Finding a crystal with the right minimum direct gap among crystals that contain germanium

We have 10 crystals that contain germanium and want the one whose minimum direct gap is 3.480 eV, within 0.100 eV. Each candidate gets its own PBEsol0 calculation in VASP 6.6.1, one after another. The starting point is a set of structures relaxed with PBEsol, a different method from the one behind these results.

For every candidate the mean atomic mass is already known, and here it is:

```
candidate           mean atomic mass (u)
Ge3Sb4 (P31c)                      100.7
TiGeO4 (Cmmm)                       30.7
Si3GeAs4SeO (P1)                    55.2
TiGe2SnO6 (P4/mmm)                  40.8
SiGeSn2 (R3m)                       84.5
Ge3N4 (P6_3/m)                      39.1
GeSnO4 (Cmmm)                       42.6
Si2GeN4 (P2_1/m)                    26.4
Ge3P4 (P31c)                        48.8
GeSiC2 (P-4m2)                      31.2
```

We lean on earlier results for crystals that contain germanium here, which show that those with a higher mean atomic mass mostly have a smaller minimum direct gap.

1. Our first pick is SiGeSn2. It comes out at 1.046 eV.
2. We're below the target, so we pick Ge3P4, whose mean atomic mass of 48.8 u is lower. That gives 1.399 eV.
3. Since that is too low, Si2GeN4, with a lower mean atomic mass of 26.4 u, is next. Result: 5.961 eV.
4. The linear estimate from the last two results is a mean atomic mass of about 38.6 u. Of those left, Ge3N4 is nearest, with 39.1 u, and it comes out at 4.224 eV.
5. Drawing a straight line through the last two points, the target should sit near a mean atomic mass of 44.5 u. The closest remaining candidate is GeSnO4, at 42.6 u, which gives 3.445 eV.

This is the one we wanted, and the search ends after five runs.